Among 11 crystals of space group F-43m, we want the one that reaches a maximum zone-centre phonon frequency without LO shift of 339 cm⁻¹, within 40 cm⁻¹. We compute the maximum zone-centre phonon frequency without LO shift with PET-OMat-S in UPET 0.3.1, one crystal after another.

We start with what we have, the mean atomic mass of every candidate:

| candidate | mean atomic mass (u) |
|---|---|
| InNiCuAg | 86.23 |
| RbNdMgHg | 113.65 |
| NaLiV4O8 | 25.84 |
| NaYCo4O8 | 33.97 |
| BaGaCuH6 | 30.74 |
| BaAlCuH6 | 25.99 |
| BaInCuH6 | 35.75 |
| ErYGaCd | 109.57 |
| InNiCuSn | 88.94 |
| LiScAuSn | 91.89 |
| NaLiZr4O8 | 37.34 |

Earlier results for crystals of space group F-43m show that those with a higher mean atomic mass mostly have a lower maximum zone-centre phonon frequency without LO shift. We use that to pick which candidate to try.

We try BaAlCuH6 first and find 1269 cm⁻¹.

That is too high, so we pick a crystal with a higher mean atomic mass: ErYGaCd, at 109.57 u, which gives 140 cm⁻¹.

The linear estimate from our last two results points to a mean atomic mass of about 94.84 u. We take LiScAuSn, nearest at 91.89 u, and get 328 cm⁻¹.

That matches what we want, so this crystal is our answer.